Given 10 crystals of space group Cmcm, we look for one whose formation energy equals -0.98 eV/atom within 0.10 eV/atom, calculating candidates one by one with PBE in Quantum ESPRESSO 7.5.

Earlier calculations give the following values of mean nearest-neighbour distance for the candidates.

| candidate | mean nearest-neighbour distance (Å) |
|---|---|
| K2AgBi | 3.2392 |
| Zr2NbN3 | 2.2414 |
| CaTi2O4 | 2.0599 |
| Zr3BiN | 2.4387 |
| Na3TiF8 | 2.0183 |
| Ti3Sn | 2.8357 |
| Ti2As2O | 2.0962 |
| CsAu2Br3 | 2.8523 |
| CaTiO3 | 2.0564 |
| Au2Pd | 2.8659 |

Among crystals of space group Cmcm, a larger mean nearest-neighbour distance mostly goes with a higher formation energy, according to earlier results. The search uses this rule. For K2AgBi, the first candidate, the calculation gives -0.34 eV/atom. The result exceeds the target. We therefore choose Au2Pd, whose mean nearest-neighbour distance is smaller (2.8659 Å), and obtain -0.09 eV/atom. This departs from the rule of thumb, since the result for Au2Pd moved away from the target. The mean nearest-neighbour distance is not all that counts. The search continues. We are above the target. Next is Zr3BiN, with a smaller mean nearest-neighbour distance of 2.4387 Å. Its result is -0.92 eV/atom. This is the required crystal. The search took three runs.